Target: a density of 8.11 g/cm³ for ZrMoCN (R3m), within 0.01 g/cm³. Calculations with PBEsol in VASP search over pressure. Only the settings 0, 3, 6 and 12 GPa are available for runs.

At 0 GPa, the result is 8.00 g/cm³. So far the result is too low, and pressure raises the density. The search therefore moves to 3 GPa: 8.08 g/cm³.

The step helped but fell short. A run further on, at 6 GPa, yields 8.15 g/cm³. Between the neighbouring settings 3 GPa and 6 GPa the result passes 8.11 g/cm³, yet neither result is within tolerance. Closest: 3 GPa, with 8.08 g/cm³. Interpolating linearly gives about 4.3 GPa.

All runs, in the order made:

```
pressure (GPa)  density (g/cm³)
0                          8.00
3                          8.08
6                          8.15
```